## Biaxial strain in its plane needed for a given ionisation energy in Ge2TeSe (single layer)

Calculations with rev-vdW-DF2, run in VASP, were used to find the biaxial strain in its plane that brings the ionisation energy of Ge2TeSe (single layer) to 4.555 eV, allowing a deviation of 0.010 eV. Calculations for this entry are available only at 0, +0.5, +1 and +2 %.

The first run, at 0 %, gives 4.468 eV. The opening run sat at the end of the available range and fell short of the target. Only one direction is left to try, so +0.5 % follows, with a result of 4.530 eV. Since the target has not yet been reached, the search continues in the same direction to +1 %, where the result is 4.590 eV. Although +0.5 % and +1 % are adjacent settings whose results enclose the target of 4.555 eV, neither falls within the tolerance, so the search finds no match. Of the two, +0.5 % comes closest at 4.530 eV. A linear interpolation between them suggests the target would be reached near +0.71 %.